The question here concerns Sr3SiO (Pnma): what thickness of a film with (001) faces brings its ionisation energy to 0.47 eV, give or take 0.04 eV? Calculations with AM05, carried out in SIESTA 5.4.2, provide the answer. Before these calculations, the crystal structures had been relaxed with a different method, namely HSE06. A run is possible at each of 3.5, 7, 10.6 and 14.1 Å, and these are the only settings we can use.

We begin at 3.5 Å, where the calculation yields 1.32 eV. With the first setting at the end of the range giving a value that is too high, there is only one direction left in which to look. The search therefore continues with 7 Å, which yields 0.71 eV. Since the value moved toward the target but fell short, we go on to 10.6 Å and obtain 0.54 eV. The last step went the right way but not far enough, so the next run is at 14.1 Å, further on. It gives 0.45 eV. With this result inside the tolerance, the search stops, having taken four runs in total.